Using VASP with LAK, we search for the shear strain between [010] and [001] giving Ti2Si3Ge (C222) a mean nearest-neighbour distance of 2.5575 Å, within 0.0008 Å. The available settings are 0, +1.8, +3.6 and +5.4 %, and runs are limited to these.

Starting at 0 %, the calculation yields 2.5632 Å.

Starting from an extreme setting left just one direction open once the first value proved too high. Next in line is +1.8 %, which yields 2.5580 Å.

After two runs, +1.8 % gives 2.5580 Å, which meets the target of 2.5575 Å.